**Minimum direct gap of TaNbO5 (Pmn2_1) as a function of strain along [001] under uniaxial stress**

Goal: find the strain along [001] under uniaxial stress at which TaNbO5 (Pmn2_1) has a minimum direct gap of 3.047 eV, within 0.010 eV. We use r2SCAN+rVV10 calculations in VASP 6.6.1. Before these calculations, all structures had been relaxed with PBE. The data set covers 0, +1, +2 and +3 % and no other settings.

At 0 %, the first run gives 3.283 eV. The first result, from an end setting, was too high. Settings on one side are all that is left. We try +2 % next. The result is 3.122 eV. The last two runs give a linear estimate of about +2.9 %. The next run is at +3 %, the nearest available setting. It gives 3.051 eV. This is close enough to 3.047 eV. The search is complete.